Tuning the lattice parameter a of WMoN (R3m) by pressure

At which pressure does the lattice parameter a of WMoN (R3m) come to 2.864 Å, within 0.001 Å? We answer this with PBEsol calculations in GPAW 26.7.0. Calculations are available only at 0, 1.5, 3, 4.5 and 6 GPa.

The calculation at 0 GPa, the starting point, gives 2.872 Å. The value so far is too high. Since pressure usually shortens the lattice parameters, the next run used 3 GPa, which gave 2.864 Å. The result meets the target of 2.864 Å within the tolerance, ending the search after two runs.